## Selecting from crystals of space group R-3m by density

Using PET-OMat-S in UPET, we calculate the density of 11 crystals of space group R-3m one after the other until one reaches 12.24 g/cm³ within 0.30 g/cm³. The table below gives the known mean atomic mass of each candidate.

| candidate | mean atomic mass (u) |
|---|---|
| Bi2TeSe | 156.1 |
| Ta2Nb2WGe5 | 109.5 |
| ZnGeS2 | 50.5 |
| TaNb | 136.9 |
| AlGaAg | 68.2 |
| Ru6GeAs | 94.2 |
| VAgP2 | 55.2 |
| Ta2Nb2WC5 | 79.2 |
| Co2Ni2Ag | 68.6 |
| Nb2Ru3N5 | 55.9 |
| ZrSn3Se8 | 89.9 |

For crystals of space group R-3m, previous results indicate that mean atomic mass and density mostly rise together, so that a higher mean atomic mass points to a higher density. This serves as a guide in the search.

We begin with Co2Ni2Ag, which gives 9.25 g/cm³. The value lies below the target. We therefore choose Ta2Nb2WGe5, with a higher mean atomic mass of 109.5 u, and obtain 10.04 g/cm³. We are below the target and move to TaNb, whose mean atomic mass of 136.9 u is higher. This gives 12.12 g/cm³. With this crystal the search reaches its goal. It takes three runs in all.